The question here is at which pressure the lattice parameter a of V3Si (Pm-3n) reaches 4.6186 Å, within 0.0040 Å. We answer it with PBEsol calculations in the unnamed code. The available settings are limited to 0, 3, 6, 9 and 12 GPa.

The first calculation is done at 0 GPa. It comes out at 4.6493 Å. Our current value is too high, and pressure usually shortens the lattice parameters. The search therefore moves to 3 GPa, which gives 4.6275 Å. The step was in the right direction, so we keep going and run at 6 GPa. The result is 4.6070 Å. No setting reaches the target. The settings 3 GPa and 6 GPa are neighbours, and the target of 4.6186 Å lies between their results, but neither result is within the tolerance. The closer one is 3 GPa, with 4.6275 Å. A straight line between the two results would reach the target at about 4.3 GPa.